This search looks among 17 crystals of space group Pmm2 for one whose maximum zone-centre phonon frequency without LO shift is 292.36 cm⁻¹ within 20.00 cm⁻¹, calculating candidates one by one with PET-MAD-S 1.6 in UPET 0.3.1.

The mean nearest-neighbour distance of each candidate is known from earlier calculations and is listed in the following table.

```
candidate	mean nearest-neighbour distance (Å)
Ta3Nb3Al2	2.639
InBSbN	1.975
Ag6SnBi	2.949
AlAsPN	2.087
Hg4SeS3	2.582
Al3Ga3AsP5	2.372
LaPt2GeSn	2.723
ZrVSnC	2.213
ZnAg6Sn	2.867
AlCuSeS	2.310
Sr2Li2AsP	2.747
KNaAgI3	3.057
NbWSiC	2.314
In2Ag3Au3	2.868
TaNb3Bi4	2.870
ZrTi2TaSi4	2.599
TaRuP2	2.458
```

Previous results for crystals of space group Pmm2 suggest that their maximum zone-centre phonon frequency without LO shift mostly falls as the mean nearest-neighbour distance rises, being lower where the mean nearest-neighbour distance is larger. This relation guided which candidates were tried.

1. The search starts with ZrVSnC, for which the maximum zone-centre phonon frequency without LO shift is 676.90 cm⁻¹.
2. The result is above the target, so LaPt2GeSn, with a larger mean nearest-neighbour distance of 2.723 Å, is calculated next and gives 208.28 cm⁻¹.
3. The straight line through the last two points reaches the target at a mean nearest-neighbour distance near 2.631 Å, and Ta3Nb3Al2, whose mean nearest-neighbour distance of 2.639 Å is closest among those left, yields 292.85 cm⁻¹.

This is the crystal that was sought, and the search ends here.